The electron affinity of films with (110) faces and the choice of a candidate

Among 14 films with (110) faces, one with an electron affinity of 5.03 eV to within 0.10 eV is sought. Each candidate in turn is calculated with PBE+D3 in GPAW. Before these calculations, the structures were relaxed with PBEsol. Previous calculations provide the band gap for all candidates.

```
candidate      crystal structure                     film  band gap (eV)
SnC(110)             zinc blende          8.9 Å, H-capped          1.827
HgS(110)             zinc blende                   18.7 Å          0.281
Cd2SeS(110)               P4/mmm                    5.5 Å          0.777
MgO(110)               rock salt                   17.9 Å          2.204
Ga2AsP(110)                I-42d                   13.7 Å          0.841
ZnSnP2(110)                I-42d                    7.9 Å          0.681
Si2N2O(110)               Cmc2_1                    9.4 Å          3.671
CdTe(110)            zinc blende                   13.8 Å          1.276
LiCl(110)              rock salt                   16.1 Å          5.237
Zn3TeSe2(110)                  –  12 Å, Te at the surface          1.499
InAs(110)            zinc blende                    8.6 Å          0.873
ZnCl2(110)                 I-42d                    9.7 Å          3.798
CdO(110)             zinc blende                    7.2 Å          0.635
InCuSe2(110)               I-42d                    8.2 Å          0.677
```

The choice of candidates rests on earlier results for films with (110) faces: in these, a larger band gap usually comes with a smaller electron affinity.

The first candidate is MgO(110), whose electron affinity comes out as 2.42 eV.

The value falls short of the target, so the search moves to a smaller band gap, taking HgS(110) (0.281 eV). Its result is 5.21 eV.

A linear estimate from the last two results places the target near a band gap of 0.405 eV. The closest remaining candidate is CdO(110), at 0.635 eV, which yields 5.08 eV.

It is thus the crystal that was looked for.